## Screening crystals that contain mercury for a target bulk modulus

Among 13 crystals that contain mercury, we look for one whose bulk modulus equals 28.73 GPa, within 1.00 GPa, calculating one candidate after another with PET-OMAD-S in UPET.

Earlier calculations give the volume per atom of each candidate, as listed below.

| candidate | structure | volume per atom (Å³) |
|---|---|---|
| Hg5Se4S | I-4m2 | 28.1 |
| BeHg3SeS3 | R3m | 23.1 |
| CsHgIBr2 | P4/mmm | 36.4 |
| Hg4TeS3 | P-43m | 27.5 |
| Hg5SeS4 | I-4m2 | 26.0 |
| AlGaHgTe4 | I-4 | 31.5 |
| MgHgSe2 | R3m | 27.4 |
| Hg3PbSe4 | P-43m | 31.1 |
| HfCu2HgSeS3 | Cm | 21.2 |
| BaSr2Hg3 | P-3m1 | 31.5 |
| MgHg2SeS2 | P3m1 | 25.5 |
| MgZnHg2Te2Se2 | Pmm2 | 29.4 |
| Cu2HgSiTe4 | I-42m | 27.5 |

For crystals that contain mercury, earlier results indicate that the volume per atom and the bulk modulus mostly move in opposite directions. The search therefore picks candidates by their volume per atom.

We start with MgHg2SeS2, which gives 53.72 GPa.

This is too high, so the next candidate has a larger volume per atom: AlGaHgTe4, at 31.5 Å³. It gives 28.49 GPa.

That identifies the crystal in question, which ends the search after two runs.